The aim was a lattice parameter b of 8.1986 Å for GeSnS2O2 (Cmmm), to within 0.0300 Å, by adjusting the pressure. The calculations used MACE-MPA-0 in MACE. No settings other than 0, 4, 8, 12 and 16 GPa can be used for the runs.

At 0 GPa, the calculation gives 8.5642 Å. At this point the result is too high. It is known that pressure usually shortens the lattice parameters, so the search moves to 4 GPa. This gives 8.3313 Å. Drawing a straight line through the two most recent points puts the target near 6.3 GPa, so the next run is at 8 GPa, the closest setting available, and it yields 8.1814 Å. The result is within the tolerance, which ends the search after three runs.